Selecting one of the crystals of space group I-4m2 that contain sulfur by its elastic constant C33

The search covers 13 crystals of space group I-4m2 that contain sulfur. Target: an elastic constant C33 of 98.8 GPa, within 2.0 GPa. Each run is one PBEsol calculation in the unnamed plane-wave code for one candidate. Here is the formation energy for each candidate, taken from earlier calculations.

<table>
<tr><th>candidate</th><th>formation energy (eV/atom)</th></tr>
<tr><td>Zn5Se2S3</td><td>-0.7576</td></tr>
<tr><td>Zn3Be2SeS4</td><td>-0.8616</td></tr>
<tr><td>MgZn4S5</td><td>-0.9411</td></tr>
<tr><td>Cd5Se2S3</td><td>-0.6094</td></tr>
<tr><td>Ga2CuPS2</td><td>-0.5339</td></tr>
<tr><td>Hg5Se2S3</td><td>-0.1996</td></tr>
<tr><td>Cd3Hg2SeS4</td><td>-0.4621</td></tr>
<tr><td>ZrHfSi2S8</td><td>-1.0711</td></tr>
<tr><td>Mg2Zn2CdS5</td><td>-1.0156</td></tr>
<tr><td>Al2CuAsS2</td><td>-0.6694</td></tr>
<tr><td>MgHg4S5</td><td>-0.4405</td></tr>
<tr><td>CdHg4S5</td><td>-0.2874</td></tr>
<tr><td>Cd5TeSe2S2</td><td>-0.5456</td></tr>
</table>

We use a trend from earlier results. In crystals of space group I-4m2 that contain sulfur, the elastic constant C33 is mostly lower when the formation energy is higher.

The first candidate is Cd3Hg2SeS4. Its elastic constant C33 comes out at 70.0 GPa. The result is below the target. Next: a crystal with a lower formation energy, namely Cd5Se2S3 (-0.6094 eV/atom). Result: 69.1 GPa. Cd5Se2S3 breaks the rule of thumb. Its result moved away from the target. Clearly formation energy is not the only factor. We go on. Since the result is too low, we choose a crystal with a lower formation energy. This is Zn5Se2S3, at -0.7576 eV/atom. Its result is 98.5 GPa. This is the crystal we wanted. It took three runs.